Among 8 sheets that contain bismuth, the task is to find a crystal whose effective electron mass is 0.102 mₑ to within 0.010 mₑ. The effective electron mass is calculated with PBE+D3(BJ), in GPAW 26.7.0, candidate by candidate. Below is the minimum direct gap of each candidate, taken from earlier calculations.

\begin{tabular}{lrr}
\hline
candidate & form & minimum direct gap (eV) \\
\hline
Bi2Se3 & 3 layers & 0.38 \\
Bi2SeS2 & 2 layers & 0.61 \\
BiAsTeSe2 & single layer & 1.24 \\
Al2Cu2Bi2S3Cl8 & single layer & 1.37 \\
Bi2I3Br3 & single layer & 2.72 \\
Y2Bi2Te3Se3 & single layer & 1.61 \\
BiI3 & single layer & 2.68 \\
InBiSe3 & 3 layers & 0.87 \\
\hline
\end{tabular}

Among sheets that contain bismuth, a larger minimum direct gap has mostly gone with a larger effective electron mass in earlier results. The choice follows this.

First comes BiI3. Its effective electron mass is 0.371 mₑ. The last result is too high, so a crystal with a smaller minimum direct gap comes next: Al2Cu2Bi2S3Cl8, at 1.37 eV. It gives 0.586 mₑ. Against the rule of thumb, Al2Cu2Bi2S3Cl8 lands further from the target. The minimum direct gap alone does not decide the outcome, and the search goes on. As the value is above the target, Bi2Se3 is chosen next for its smaller minimum direct gap of 0.38 eV. It yields 0.102 mₑ. This crystal is the one sought, and the search ends.